At which strain along [010] under uniaxial stress the volume per atom of ScAl5N6 (C2/m) comes to 8.637 Å³, within 0.010 Å³, is settled here by calculations with PET-OMat-S+D3(BJ) in UPET 0.3.1. Within this work, runs are possible at -2, -1, 0, +1 and +2 % and at no other settings.

With −1 % as the first setting, the result is 8.689 Å³. It is known that stretching a crystal usually gives it more volume. With the present value too high, the next run therefore uses −2 %, which yields 8.637 Å³. The tolerance is satisfied at this point, which concludes the search.